**Search among crystals that contain indium for a specified minimum direct gap**

This entry records the search for a crystal, among 9 crystals that contain indium, with a minimum direct gap of 1.68 eV, within 0.10 eV. The minimum direct gap is calculated with PBE0 in PySCF, one candidate at a time. The crystal structures had been relaxed with PBEsol before these calculations were performed.

The values of the mean atomic mass, known beforehand for all candidates, are given in the table below.

\begin{tabular}{lr}
\hline
candidate & mean atomic mass (u) \\
\hline
ScInBN3 (P3m1) & 35 \\
LiInO2 (P6\_3/mmc) & 38 \\
InSb (wurtzite) & 118 \\
In2SbP (P-4m2) & 96 \\
In4AsP3 (P3m1) & 78 \\
InS (Pnnm) & 73 \\
AlIn2AsP2 (P3m1) & 66 \\
ScInN2 (P-4m2) & 47 \\
InSbTe3 (Cm) & 124 \\
\hline
\end{tabular}

The search is guided by earlier results for crystals that contain indium: in these, a higher mean atomic mass is mostly accompanied by a smaller minimum direct gap. The first candidate is ScInBN3, whose minimum direct gap comes out as 3.31 eV. That is too high, so the next candidate has a higher mean atomic mass: In4AsP3, at 78 u. It gives 1.67 eV. The target is reached for In4AsP3, at 1.67 eV, after two runs in total.